Suppose we want the work function of IrW (Pmma) to be 5.131 eV, within 0.001 eV. At which thickness of a film with (100) faces does this happen? We find out through calculations with PBEsol, run in VASP. Only 6.7, 8.9, 11.1 and 13.3 Å are available as settings for the runs, and any answer must be chosen from among them.

The first run is made at 13.3 Å and gives a value of 5.102 eV. Since the first run sat at the edge of the available settings and its value was too low, all remaining candidates lie on one side. Of these, 8.9 Å comes next, and it gives 5.134 eV.

Because the target is somewhere between the values at 8.9 Å and 13.3 Å, the next step is 11.1 Å, which yields 5.131 eV. This is close enough to 5.131 eV to count as a match, so no further runs are needed. In total we made three runs.